Target: a volume per atom of 19.65 Å³, within 0.30 Å³, for CuPtTe2 (P4/mmm). Setting varied: share of Te replaced by S. Method: PBEsol in GPAW. Calculations are available only at 0, 25, 50, 75 and 100 %.

The search starts at 0 %, which gives 20.33 Å³. Starting from an end of the range gave a value that was too high. All remaining settings lie on one side, and 25 % is next. The result is 19.02 Å³. The settings 0 % and 25 % are neighbours, and the target of 19.65 Å³ falls between their results. Neither is within tolerance. The best available is 25 %, with 19.02 Å³. Interpolation between the two suggests about 13 %.